Crystals of space group P3m1: picking a crystal by its minimum direct gap

We search 12 crystals of space group P3m1 for a minimum direct gap of 1.6 eV within 0.1 eV, computing one candidate at a time with r2SCAN in GPAW 26.7.0. The table below lists the formation energy of each candidate, taken from earlier calculations.

```
candidate	formation energy (eV/atom)
Zn2BeS3	-1.0447
YAlN2	-1.4082
AlGa5N6	-0.7751
Cd4SeS3	-0.8001
Zn2TeSe	-0.6786
TiAlCN	-0.9499
Be2Hg2SeS3	-0.5503
ZrCdN2	-0.9285
ZrSi2GeO8	-2.6354
Mg2Hg2SeS3	-0.9067
Cd7HgSe8	-0.6953
Mg3Cd3SeS5	-1.2057
```

Earlier results for crystals of space group P3m1 show that a higher formation energy mostly goes with a smaller minimum direct gap. We use this to choose the next candidate.

The search begins with YAlN2. The calculation yields a minimum direct gap of 2.9 eV.

That is too high, so the next candidate has a higher formation energy: Cd4SeS3, with −0.8001 eV/atom. It gives 1.3 eV.

A linear estimate from the last two results points to a formation energy near −0.9141 eV/atom. The closest remaining candidate is Mg2Hg2SeS3 (−0.9067 eV/atom), which yields 1.0 eV.

The rule of thumb fails for Mg2Hg2SeS3, whose result lies further from the target. Other factors besides the formation energy matter, and the search continues. Since the value falls short of the target, Mg3Cd3SeS5 comes next, with a lower formation energy of −1.2057 eV/atom. It gives 2.1 eV.

A straight line through the last two results puts the target at a formation energy of about −1.0698 eV/atom. Of the candidates left, Zn2BeS3 comes nearest with −1.0447 eV/atom, and it gives 3.4 eV.

The result for Zn2BeS3 moves away from the target, against the rule of thumb, so the formation energy is not all that counts. The search continues. Since the value exceeds the target, ZrCdN2 comes next, with a higher formation energy of −0.9285 eV/atom. It gives 1.7 eV.

The value is close enough to 1.6 eV, so this crystal is the answer.